The target is a density of 6.071 g/cm³ ± 0.009 g/cm³ for Ga3InN4 (Cm). The biaxial strain in the (100) plane is varied and each setting is evaluated with PBE in VASP 6.6.1. Calculations are available only at the following settings: -1, -0.5, 0, +0.5 and +1 %.

At 0 %, the initial calculation yields 6.163 g/cm³. The current value is too high. Since stretching a crystal usually lowers its density, the next run uses +0.5 % and gives 6.117 g/cm³. A straight line through the last two runs reaches the target at about +1.00 %. The nearest available setting, +1 %, gives 6.072 g/cm³. The target of 6.071 g/cm³ is thus reached within tolerance after three runs.